**Screening crystals that contain boron for a target band gap**

From a set of 12 crystals that contain boron, a crystal with a band gap of 1.10 eV is sought, with a tolerance of 0.10 eV. The band gap is computed for one candidate at a time using PBEsol in Quantum ESPRESSO 7.5.

For all candidates, the formation energy has already been calculated. The values are collected below.

| candidate | structure | formation energy (eV/atom) |
|---|---|---|
| Al2GaBN4 | Pm | −1.034 |
| Al2InBN4 | P3m1 | −0.702 |
| B4SbAs3 | P-43m | 0.123 |
| CrBO3 | R-3c | −2.232 |
| Mn3B4 | Immm | −0.454 |
| AlB3P2N2 | R3m | −0.582 |
| AlB2AsP2 | I-4m2 | −0.177 |
| ScBN2 | P3m1 | −0.831 |
| RbBe2BO3F2 | R32 | −2.879 |
| Al2BSbAs2 | Imm2 | −0.097 |
| Al2B3Sb5 | R3m | 0.340 |
| Ta5SiB2 | I4/mcm | −0.716 |

For crystals that contain boron, previous results indicate that the band gap is mostly smaller where the formation energy is higher. The next candidate is chosen on this basis. ScBN2 is taken as the first candidate. The calculated band gap is 1.94 eV. As the result is too high, a candidate with a higher formation energy is taken next. For Mn3B4 (−0.454 eV/atom), the calculation gives 0.00 eV. The straight line through the two latest results reaches the target at a formation energy near −0.668 eV/atom. Al2InBN4, whose formation energy of −0.702 eV/atom is the closest among those left, gives 1.17 eV. The value agrees with the target of 1.10 eV within the tolerance, so this crystal is the one being looked for.